At which biaxial strain in the (001) plane does the mean nearest-neighbour distance of ZrTi2MoC4 (C2/m) come to 2.1704 Å, within 0.0006 Å? We run r2SCAN calculations in GPAW 26.7.0 to find out. We restrict the search to -1.5, -1, -0.5 and 0 %, since the setup allows runs at these settings only.

The first result is 2.1780 Å, at 0 %. The result so far is too high. Since stretching a crystal usually moves its atoms apart, the search moves to −0.5 %, which gives 2.1746 Å. Drawing a straight line through the last two results, we expect the target at about −1.12 %. The closest setting we can use is −1 %, which gives 2.1701 Å. This is within the tolerance, so the search ends.